This section finds the biaxial strain in the (100) plane giving In2NiAu (P2/m) a strain normal to the plane of -1.31 %, within 0.20 %, using PBE calculations in CP2K 2026.2. No runs are provided outside the set -1.5, -0.75, +0.75 and +1.5 %.

The search starts at +0.75 %, which gives -0.77 %.

The current value is too high. Since a crystal that is stretched in a plane usually gets thinner across it, the next setting is +1.5 %, which gives -1.45 %. That lies within the tolerance, so no further runs are made.